Finding the share of Si replaced by Sn at which TiSi3O8 (P3m1) reached the formation energy we wanted

We used MACE with MACE-MPA-0 to work out which share of Si replaced by Sn gave TiSi3O8 (P3m1) a formation energy of −1.842 eV/atom, allowing 0.060 eV/atom either way. Only the settings 0, 33.3, 66.7 and 100 % are admissible for the calculations.

At 66.7 %, the starting point, the calculation gave −2.206 eV/atom.

Since the result was too low and one run said nothing about the direction, the next run went at 0 %. It came out at −2.982 eV/atom.

Going by a straight line through the two latest results, the target sat at roughly 98 %. The closest setting on offer was 100 %, which came out at −1.831 eV/atom.

This was close enough to −1.842 eV/atom, so no further runs were needed.

All of the runs from above are collected in the table below, first to last.

| share replaced (%) | formation energy (eV/atom) |
|---|---|
| 66.7 | −2.206 |
| 0 | −2.982 |
| 100 | −1.831 |